### Volume per atom of Te (P3_121) as a function of strain along [0001] under uniaxial stress

For Te (P3_121), the volume per atom is to be brought to 34.88 Å³, within 0.02 Å³, by choice of strain along [0001] under uniaxial stress. Each run is a calculation with TPSSh in VASP. The set of settings for which results can be obtained is limited to -1.2, 0, +1.2 and +2.4 %.

A first calculation at 0 % returns 35.18 Å³.

The value lies above the target. With only one run, the direction is unknown, so +1.2 % is tried next. It yields 35.03 Å³.

Fitting a straight line to the last two runs gives roughly +2.4 %. The closest setting is +2.4 %, where the value is 34.88 Å³.

The result lies within the tolerance, and the search stops here, after three runs.